Selecting from films with (010) faces that contain nitrogen by electron affinity

We are given 12 films with (010) faces that contain nitrogen. We look for one whose electron affinity equals 5.5 eV to within 0.1 eV. Each candidate is calculated separately with r2SCAN in GPAW.

Earlier calculations give the band gap of each candidate. The table below lists these values.

```
candidate,crystal structure,film,band gap (eV)
Ge2SnN4(010),P2_1/m,8.0 Å,0.50
Si2SnN4(010),P2_1/m,6.1 Å,0.98
NaNO2(010),Imm2,10.8 Å,2.34
BaCSNCl(010),P2_1/m,7.0 Å,4.29
Si2GeN4(010),P2_1/m,5.9 Å,1.98
Al3AsPN(010),Imm2,7.4 Å,1.12
B4PN3(010),Cm,6.8 Å,1.62
LuScAlN3(010),Imm2,9.0 Å,1.04
Al2AsN(010),Cm,3.6 Å,2.73
Si2N2O(010),Cmc2_1,5.5 Å,3.21
InAlN2(010),Cm,8.3 Å,1.40
AlB3P2N2(010),Cm,7.6 Å,1.05
```

We can use a trend found in earlier results for films with (010) faces that contain nitrogen. In these crystals, the electron affinity is mostly smaller where the band gap is larger. That guides our choice.

The first candidate is NaNO2(010). Its electron affinity comes out as 4.2 eV.

Too low. Next comes AlB3P2N2(010), with a smaller band gap of 1.05 eV. It yields 3.9 eV.

The rule of thumb fails for AlB3P2N2(010). Its result lies further from the target. The band gap is only a rough guide, and we continue. We are below the target. We therefore move to a smaller band gap. The candidate Ge2SnN4(010) has 0.50 eV and gives 5.5 eV.

That completes the search. The answer is Ge2SnN4(010), at 5.5 eV, after three runs.